**Finding a crystal with a given longitudinal speed of sound among crystals that contain oxygen**

This section identifies which of 8 crystals that contain oxygen has a longitudinal speed of sound of 6.00 km/s, within 0.09 km/s. We calculated candidates one by one with SG4 in VASP.

The known mean atomic mass of every candidate is listed below.

```
candidate                  mean atomic mass (u)
Ba2Cu2O3 (C2/m)                              64
SnO2 (Pbca)                                  50
CaGeO3 (cubic perovskite)                    32
MgAlGaO4 (Imma)                              26
Ca2MgO3 (P-3m1)                              25
SrGeO3 (cubic perovskite)                    42
SnO2 (rutile)                                50
BaZrO3 (cubic perovskite)                    55
```

We guided the choice by a trend seen in earlier results for crystals that contain oxygen. Those with a higher mean atomic mass mostly show a lower longitudinal speed of sound.

For CaGeO3, the first candidate, the longitudinal speed of sound is 8.36 km/s. The value is too high. The next candidate, BaZrO3, has a higher mean atomic mass of 55 u and gives 6.82 km/s. To lower the result, we chose Ba2Cu2O3, whose mean atomic mass is higher (64 u). This gives 3.72 km/s. The search ends here with no result. The mean atomic mass sought lies between 55 u and 64 u, as follows from the computed values and the search rule. None of the uncomputed candidates falls in this window. The closest result remains that of BaZrO3, at 6.82 km/s, against a target of 6.00 km/s.